Search for the biaxial strain in the (001) plane that gives Cs2YAgCl6 (Fm-3m) a target in-plane stress

The question is at which biaxial strain in the (001) plane the in-plane stress of Cs2YAgCl6 (Fm-3m) reaches −0.53 GPa, within 0.09 GPa. Calculations with PBEsol in VASP answer it. Runs are possible only at the following settings: -2, -1, +1 and +2 %.

A first run at +1 % gives 0.40 GPa. The last result was too high. It follows from physics that more stretching needs more tensile stress. The search accordingly proceeds to −2 %. The run gives −1.16 GPa. Drawing a straight line through the last two runs puts the target at about −0.8 %. The run is made at −1 %, as close as possible. It gives −0.51 GPa. The target of −0.53 GPa is met within the tolerance. The search stops here.